We look for the biaxial strain in the (100) plane that brings the density of Zr3N2O3 (Cmc2_1) to 5.177 g/cm³, with a tolerance of 0.010 g/cm³. Each run uses PBEsol in VASP. For this task, you pick your runs from -2, -1, 0, +1 and +2 % and from nothing else.

A first calculation at 0 % gives 5.118 g/cm³.
So far the result is too low. We know that stretching a crystal usually lowers its density. This tells us which side to search, and the next run uses -1 %, which gives 5.173 g/cm³.
That meets the target within the tolerance. The search ends here, after two runs.